### Search over strain along [110] under uniaxial stress for a set density in BaIn2 (P4/nmm)

The target is a density of 6.267 g/cm³ for BaIn2 (P4/nmm), with a tolerance of 0.007 g/cm³. The setting varied is strain along [110] under uniaxial stress. Each run is a PET-OMAD-S calculation in UPET. The choice of setting is limited to -4.5, -3, -1.5 and 0 %.

At 0 %, the first result is 6.123 g/cm³. The value so far is too low. It is known that stretching a crystal usually lowers its density. The next setting is therefore -3 %. It gives 6.221 g/cm³. A straight line through the last two runs reaches the target at about -4.4 %. The nearest available setting is -4.5 %. It gives 6.272 g/cm³. The result of 6.272 g/cm³ at -4.5 % meets the target of 6.267 g/cm³. In total the search needed three runs.